## Looking through crystals of space group P4/mbm for a target value of minimum direct gap

Goal: among 14 crystals of space group P4/mbm, find one with a minimum direct gap of 0.62 eV (tolerance 0.10 eV). Each candidate is calculated separately in Quantum ESPRESSO 7.5 at the PBEsol level. The table below gives the formation energy of the candidates as found in earlier calculations.

| candidate | formation energy (eV/atom) |
|---|---|
| BaSe3 | -1.04 |
| Cs2ClF | -2.30 |
| WSe3 | 0.12 |
| LiNbO3 | -2.55 |
| CsPbI3 | -1.20 |
| SrZrO3 | -3.38 |
| SrTiO3 | -3.28 |
| Cs2BrF | -2.24 |
| NaNbO3 | -2.57 |
| Sr2GaSbO6 | -2.29 |
| NaSbO3 | -1.54 |
| SrHfO3 | -3.47 |
| Cs2IF | -2.13 |
| LiTaO3 | -2.69 |

Guide for the choice: in earlier results for crystals of space group P4/mbm, a higher formation energy mostly comes with a smaller minimum direct gap.

The first calculation, for SrZrO3, gives 3.40 eV. To bring the value down, CsPbI3 is chosen (formation energy -1.20 eV/atom, higher). Result: 1.33 eV. Since the value is too high, a crystal with a higher formation energy is chosen next. This is BaSe3, with -1.04 eV/atom, and it gives 1.00 eV. The result is above target. Next comes WSe3, whose formation energy is higher at 0.12 eV/atom, and it gives 0.62 eV. It meets the target of 0.62 eV. This is the crystal sought.